Here's a search for the strain along [010] under uniaxial stress at which Hf4CN3 (Cmmm) has a volume per atom of 11.804 Å³ (tolerance 0.010 Å³). All runs are PET-OMat-S, done in UPET. Only -1.5, -0.75, 0, +0.75 and +1.5 % are available as settings for the runs, so intermediate values can't be checked directly.

First run: 0 %, giving 11.890 Å³. As the value is too high and stretching a crystal usually gives it more volume, the search shifts to −0.75 %. That run gave 11.835 Å³. A straight line through the last two runs hits the target at about −1.17 %. The nearest setting available is −1.5 %, which gives 11.781 Å³. No setting hits the target here. −1.5 % and −0.75 % are neighbours, and 11.804 Å³ lies between their results, but neither lands within the tolerance. The closest is −1.5 %, with 11.781 Å³. A straight line between the two results reaches 11.804 Å³ at about −1.18 %.